I wanted the biaxial strain in the (001) plane at which Mg4TeO7 (F-43m) has a mean nearest-neighbour distance of 1.9118 Å, to within 0.0005 Å. To find it, I ran PBEsol in VASP. I have -3.6, -2.4, -1.2 and 0 % to choose from when setting up runs, and nothing in between.

Starting at −3.6 %, I get 1.9042 Å. The result so far is too low. Since stretching a crystal usually moves its atoms apart, I moved to −1.2 %, which gives 1.9118 Å. The target of 1.9118 Å is met within the tolerance, and the search stops.